## Search over the biaxial strain in the (100) plane for a target density of Si7Sn (Pm)

Calculations with GFN1-xTB in tblite were used to establish the biaxial strain in the (100) plane at which Si7Sn (Pm) attained a density of 2.78 g/cm³, with a tolerance of 0.01 g/cm³. The grid of settings comprised -0.75, 0, +0.75 and +1.5 % only.

The initial setting was 0 %, giving 2.85 g/cm³. Because stretching a crystal usually lowers its density, and the result up to that point was too high, +1.5 % was chosen next. It gave 2.79 g/cm³. With this result inside the tolerance, the search ended.